### Strain normal to the plane of TiNi4W (C2/m) as a function of biaxial strain in the (010) plane

At which biaxial strain in the (010) plane does the strain normal to the plane of TiNi4W (C2/m) reach 1.31 %, within 0.20 %? Calculations with MACE-MPA-0 in MACE 0.3.16 answer this. Runs are available only at -2, -1, +1 and +2 %.

At +1 %, the first result is −1.05 %. It is known that a crystal that is stretched in a plane usually gets thinner across it. The value so far being too low, −1 % was chosen next and gave 1.20 %. The value is close enough to the target, so no further run is needed. The search took two runs.